**Picking a crystal by its minimum direct gap from crystals that contain germanium**

Which of 13 crystals that contain germanium has a minimum direct gap of 1.972 eV, within 0.070 eV? I calculate the minimum direct gap with PBEsol in VASP, one candidate at a time. For each candidate, the formation energy is known from earlier work, and I collect the values in the following table.

```
candidate,structure,formation energy (eV/atom)
ZrHf2GeO8,P2/m,-3.10
Ba3GeO4,Pm-3m,-2.01
Ge5PbC6,P3m1,0.63
ZnAl2GeO6,I4/m,-1.64
TlAgGeF6,F-43m,-2.01
ZrGe2SnO8,Pmm2,-1.97
Ge2SnO6,C2,-1.60
GePbSeS,R3m,-0.37
Hf2GePbO6,P4/mmm,-2.44
TiGeO4,Pnc2,-2.44
Si4Ge,R3m,0.01
Hf4NiPt3Ge4,R3m,-0.94
InGe3H3O6,R3m,-1.02
```

For crystals that contain germanium, a higher formation energy has mostly gone with a smaller minimum direct gap in earlier results, and this guides my choice. The first candidate is TlAgGeF6, and its minimum direct gap comes out as 2.864 eV. This is too high, so I take a crystal with a higher formation energy next: Hf4NiPt3Ge4, whose formation energy is -0.94 eV/atom. It gives 1.313 eV. A straight line through the last two results puts the target at a formation energy of about -1.39 eV/atom. Of the candidates left, Ge2SnO6 comes nearest (-1.60 eV/atom), and it gives 2.667 eV. The last two results, joined by a straight line, point to a formation energy of about -1.26 eV/atom. I pick InGe3H3O6, the nearest remaining candidate with -1.02 eV/atom, which gives 2.387 eV. After four runs, I have not found the crystal I am looking for. The results so far and the rule that guided the search put its formation energy between -1.02 eV/atom and -0.94 eV/atom, but none of the candidates I have not yet tried falls in that range. The closest result was for InGe3H3O6, at 2.387 eV.